The aim of this numerical experiment is to find the biaxial strain in the (111) plane at which the minimum direct gap of Cs2PtI6 (Fm-3m) reaches 1.299 eV, within 0.004 eV, using HSE06@PBE calculations in GPAW 26.7.0. All calculations start from crystal structures that had been relaxed beforehand with r2SCAN. Runs are available at 0, +0.8, +1.6 and +2.4 % and at no other setting.

A first calculation at +0.8 % gives a value of 1.330 eV. The result lies above the target. One run alone does not reveal the direction in which to move, so we try +1.6 % next and obtain 1.359 eV. Fitting a straight line to the last two results suggests a setting of about -0.06 %. The run at 0 %, which is closest to this estimate, gives 1.300 eV. The run at 0 % gives 1.300 eV, which is within the tolerance, so the search is complete after three runs.